The question is which of 10 crystals with the half-Heusler structure has a Debye temperature of 313.86 K, within 8.00 K. The Debye temperature is calculated with PBEsol in ABINIT 10.8.3, one candidate at a time. Based on earlier calculations, the candidates have the following volume per atom:

```
candidate	volume per atom (Å³)
ZrPtGe	19.2
HfNiGe	16.2
TiCoAs	14.2
HfNiSi	15.7
YPdBi	24.3
TiCoBi	17.6
ZrCoAs	16.0
YPtBi	24.5
YNiBi	21.8
HfPtGe	19.0
```

Among crystals with the half-Heusler structure, a larger volume per atom mostly goes with a lower Debye temperature, at least in earlier results. That is a useful guide here.

1. A first run on HfNiSi yields 419.05 K.
2. That is too high, so a crystal with a larger volume per atom comes next: HfPtGe, whose volume per atom is 19.0 Å³. It gives 283.34 K.
3. Drawing a straight line through the last two points, the target sits near a volume per atom of 18.3 Å³. The closest remaining candidate is TiCoBi at 17.6 Å³, which gives 312.45 K.

This crystal matches 313.86 K within tolerance, which ends the search.